Screening crystals that contain nitrogen by their minimum direct gap

Here 12 crystals that contain nitrogen are checked one at a time for a minimum direct gap of 5.76 eV, to within 0.20 eV, using TASK in GPAW 26.7.0. Before the calculations, each structure was relaxed with PBEsol.

The mean atomic mass of every candidate is already known and listed below.

```
candidate    structure  mean atomic mass (u)
Sr2ZnN2         I4/mmm                 53.73
Mg3H3N           Pm-3m                 12.85
YScN2             C2/m                 40.47
GaAlN2            P3m1                 31.18
GaAl3N4             Pm                 25.84
SiGe5N8            I-4                 35.95
Al3InN4           P3m1                 31.47
Al7InN8           P3m1                 25.98
GaInN2           P-4m2                 53.14
ScN           P6_3/mmc                 29.48
InN           wurtzite                 64.41
AlN        zinc blende                 20.49
```

For crystals that contain nitrogen, the mean atomic mass and the minimum direct gap have mostly moved in opposite directions in earlier results. So we pick candidates with that in mind.

We start with InN and get 0.50 eV. The value falls short, so we pick AlN, with a lower mean atomic mass of 20.49 u. Its result is 5.73 eV. Found it after two runs. The search ends.